# Selection of a crystal from crystals that contain vanadium by its density of states near the Fermi level

Among 12 crystals that contain vanadium, we look for a density of states near the Fermi level of 1.00 states/eV per atom, within 0.03 states/eV per atom, by computing one candidate at a time with PBEsol in GPAW 26.7.0. We list the known mean atomic mass of the candidates below.

| candidate | structure | mean atomic mass (u) |
|---|---|---|
| VMnC | I-4m2 | 39.3 |
| VW2Si4Ge2 | C2/m | 75.1 |
| HfVSi2 | Pmmm | 71.4 |
| VSe | wurtzite | 65.0 |
| VPb3 | Pm-3n | 168.1 |
| TaVC2 | I4_1/amd | 64.0 |
| TiNb2VSi4 | Pmm2 | 49.6 |
| V2O5 | Cmmm | 26.0 |
| VW4N5 | I4/m | 85.6 |
| VN | NiAs type | 32.5 |
| LuVHg | I4mm | 142.2 |
| Nb4VN5 | P-6m2 | 49.3 |

The choice follows a trend from earlier results: among crystals that contain vanadium, a higher mean atomic mass mostly comes with a higher density of states near the Fermi level.

1. The first candidate is TaVC2, whose density of states near the Fermi level comes out at 0.49 states/eV per atom.
2. Since the result is too low, the next candidate has a higher mean atomic mass. LuVHg (142.2 u) gives 1.00 states/eV per atom.

The value matches the target of 1.00 states/eV per atom within the tolerance, so this crystal ends the search after two runs.